Which of the 13 crystals that contain bismuth has a maximum zone-centre phonon frequency without LO shift within 20 cm⁻¹ of 598 cm⁻¹? I calculated the candidates in turn with MACE-MPA-0, using MACE 0.3.16. Listed here is the mean nearest-neighbour distance of each candidate, as obtained in earlier calculations.

```
candidate    structure  mean nearest-neighbour distance (Å)
AlIn2Bi3          P3m1                               2.8606
NaYBi           I4/mmm                               3.1086
Na3Bi         P6_3/mmc                               3.1985
ScTiBi2O6         I4/m                               2.0997
NaYBiI          P4/mmm                               3.1679
GeBi2Te4         I-4m2                               3.0480
Bi4TeSeO4         Cmmm                               2.5539
AgSnBi            R-3m                               2.8949
Cs2AuBiI6       P4/mmm                               3.2645
Y2BiSbO7          Imma                               2.1338
KZr2BiSe6       P4/mmm                               2.8141
CuBiSCl2          Cmcm                               2.5604
CsRbAgBiCl6      F-43m                               2.9618
```

Among crystals that contain bismuth, a larger mean nearest-neighbour distance has generally gone together with a lower maximum zone-centre phonon frequency without LO shift in earlier results. The selection here is guided accordingly.

For the first candidate, Na3Bi, the maximum zone-centre phonon frequency without LO shift comes out as 176 cm⁻¹.

Since the result is below the target, I chose a crystal with a smaller mean nearest-neighbour distance, namely Bi4TeSeO4 (2.5539 Å), which gave 455 cm⁻¹.

Draw a straight line through the last two points. It reaches the target at a mean nearest-neighbour distance of roughly 2.2235 Å. Y2BiSbO7, at 2.1338 Å, is the closest match left. It gives 798 cm⁻¹.

After three runs, the search has not found a suitable crystal. The results and the guiding rule place the wanted mean nearest-neighbour distance between 2.1338 Å and 2.5539 Å, yet no candidate left to try lies in that interval. The nearest value came from Bi4TeSeO4, with 455 cm⁻¹.